We search 13 crystals of four elements for a density of 4.6 g/cm³, within 0.2 g/cm³. Each candidate needs its own calculation. These use PBEsol in GPAW. The following table gives the known mean atomic mass of every candidate.

\begin{tabular}{lr}
\hline
candidate & mean atomic mass (u) \\
\hline
ZrW2MoN4 (P3m1) & 76.36 \\
InCuSeS (P-4) & 72.35 \\
Ga2CdSnAs4 (I-42m) & 83.78 \\
LuScAl2O6 (P-6m2) & 36.99 \\
Zn2BeHg3Se6 (Cm) & 101.28 \\
Au4PIO4 (C2/m) & 100.97 \\
KAl2TlF8 (Cmmm) & 37.45 \\
Pb6Te3Se2S (P3m1) & 151.33 \\
Si4Ge2Sn3C5 (Cm) & 48.13 \\
KYHf2O6 (I-42m) & 58.10 \\
LiInAsCl (R3m) & 58.03 \\
Na4ZnCdS4 (I222) & 39.80 \\
Li2ZrMoO6 (R3) & 29.70 \\
\hline
\end{tabular}

Among crystals of four elements, a higher mean atomic mass mostly goes with a higher density. This is known from earlier results. It guides the choice of candidates.

Ga2CdSnAs4 is calculated first. Its density is 5.5 g/cm³.

We are above the target. Next is InCuSeS, with a lower mean atomic mass of 72.35 u. Its result is 5.4 g/cm³.

The last result is too high. We therefore try KYHf2O6, whose mean atomic mass of 58.10 u is lower. This gives 7.4 g/cm³.

Here the rule of thumb does not hold. The result for KYHf2O6 went the wrong way. The mean atomic mass is not the only thing that counts. We try further candidates. We are above the target. Next is Li2ZrMoO6, with a lower mean atomic mass of 29.70 u. Its result is 4.6 g/cm³.

With 4.6 g/cm³, Li2ZrMoO6 hits the target. The search ends after four runs.